Calculations with MACE-MPA-0 in MACE 0.3.16 were made to find at which biaxial strain in the (0001) plane the density of GaAs (wurtzite) would come to 5.286 g/cm³, with a tolerance of 0.020 g/cm³. Only the settings -3, -1.5, 0, +1.5 and +3 % were open to calculation.

The value obtained in the first run, at 0 %, was 5.067 g/cm³. The current result was too low. As stretching a crystal usually lowers its density, the setting was moved to -1.5 %, where the value came out at 5.183 g/cm³. A straight line through the last two runs reached the target at about -2.8 %. The nearest available setting was -3 %, which gave 5.300 g/cm³. It fell within the tolerance, so the search stopped at this point.